Finding the share of Se replaced by S that gives CdSe (wurtzite) a chosen lattice parameter a

Our task is to find the share of Se replaced by S for which the lattice parameter a of CdSe (wurtzite) comes to 4.211 Å, allowing a deviation of 0.009 Å. The calculations are done with PET-OMAD-S in UPET. Runs were not possible at arbitrary settings. We could use 0, 25, 50, 75 and 100 % and no others.

The first run, at 0 %, gives 4.302 Å. We started at the edge of the range of settings. That result was too high, which left only the settings on one side as candidates. Of these, 50 % came next, with a result of 4.211 Å. The value is within the tolerance, which completes the search after two runs.